The aim of this series of runs is to find the strain along [100] under uniaxial stress at which the maximum zone-centre phonon frequency without LO shift of CoB (Cmcm) reaches 704.2 cm⁻¹, within 2.0 cm⁻¹. Each run is a PBE calculation in the unnamed code. Runs can be carried out at -1.2, 0, +1.2 and +2.4 % and at no other settings.

At 0 %, the starting point, the calculation yields 683.3 cm⁻¹. The result is too low, but one run cannot show which way the setting should change, so the next calculation is done at +1.2 %. It gives 693.5 cm⁻¹. A linear estimate from the last two runs places the target near +2.5 %, so the next run is made at the nearest available setting, +2.4 %. It yields 703.2 cm⁻¹. As this lies within the tolerance of the target, the search ended at this point.